Longitudinal speed of sound across a set of crystals of three elements

The aim is to find, among 12 crystals of three elements, one with a longitudinal speed of sound of 4.64 km/s within 0.20 km/s. Candidates are calculated one after the other with SevenNet-0+D3(BJ) in SevenNet.

For each candidate, the volume per atom from earlier calculations is given in the table.

```
candidate	structure	volume per atom (Å³)
HgCdTe2	Cm	35.030
ZrCdO3	R3c	13.290
TaGaO4	P2/c	10.759
GeSnO4	Pmmm	11.064
MgSiO3	C2/m	10.022
NbBiO4	P2/c	13.441
CdHg4S5	I-4m2	25.897
RbKS	P4/nmm	32.979
LuIn3O6	R3	13.174
Si6SnC7	R3m	11.071
Sr2I2O	Cmmm	30.059
Al2SbAs	Pmm2	25.629
```

Earlier results for crystals of three elements show that those with a larger volume per atom mostly have a lower longitudinal speed of sound. This trend guides the choice of candidates. For the first candidate, CdHg4S5, the longitudinal speed of sound comes out as 3.08 km/s. This lies below the target. With its smaller volume per atom of 13.441 Å³, NbBiO4 is calculated next and gives 4.76 km/s. This crystal meets the target of 4.64 km/s within the tolerance, and the search stops.